### Adjustment of biaxial strain in the (001) plane for a prescribed maximum atomic spin moment of MnCuAs (P4/nmm)

Calculations with PBE in VASP were used to determine the biaxial strain in the (001) plane at which the maximum atomic spin moment of MnCuAs (P4/nmm) reaches 3.52 μB, within 0.02 μB. No settings other than -3, -1.5, 0, +1.5 and +3 % were considered in the calculations.

The search is started at 0 %, where 3.41 μB is obtained.

The value is too low. Since one run does not show which way to go, a second run is made at +1.5 %. It gives 3.51 μB.

The search ends at +1.5 %, where 3.51 μB meets the target. Two runs were needed.